### Adjusting the transverse speed of sound of Ge (diamond) by varying the share of Ge replaced by C

We look for the share of Ge replaced by C that brings the transverse speed of sound of Ge (diamond) to 2.9 km/s within 0.5 km/s, calculating with SevenNet-0 in SevenNet 0.13.0. We can perform runs at 0, 50, 87.5 and 100 %, but at no other settings.

A first calculation at 0 % returns 1.5 km/s. At the outer end of the range, the first run fell short of the target. This leaves one direction open, and the protocol continues with 87.5 %. The value obtained there is 6.6 km/s. The target lies between the results at 0 % and 87.5 %, so the next run is at 50 %, between the two. It gives 4.1 km/s. No available setting meets the target. The neighbouring settings 0 % and 50 % give results on either side of 2.9 km/s, yet both fall outside the tolerance. Of the two, 50 % comes closest at 4.1 km/s, and linear interpolation places the target at about 27 %.

The table below lists all runs described above, in the order in which they were carried out.

| share replaced (%) | transverse speed of sound (km/s) |
|---|---|
| 0 | 1.5 |
| 87.5 | 6.6 |
| 50 | 4.1 |